**Finding the share of Mo replaced by Ta that gives Ti2Mo5 (Fmmm) a chosen lattice parameter b**

The target is a lattice parameter b of 4.506 Å for Ti2Mo5 (Fmmm), within 0.001 Å. The setting to vary is the share of Mo replaced by Ta. Each run uses PBEsol in VASP. The search is limited to the settings 0, 5, 10 and 20 %.

The search begins at 20 %. This gives 4.552 Å. An extreme setting was tried first. The value there is too high. Only one direction is left open. Setting 5 % is run next. It yields 4.510 Å. The direction was right, the step too short. We go on to 0 %. The value is 4.507 Å. This is within the tolerance. The search ends.

The table lists every run described above, in the order in which it was made.

```
share replaced (%)	b (Å)
20	4.552
5	4.510
0	4.507
```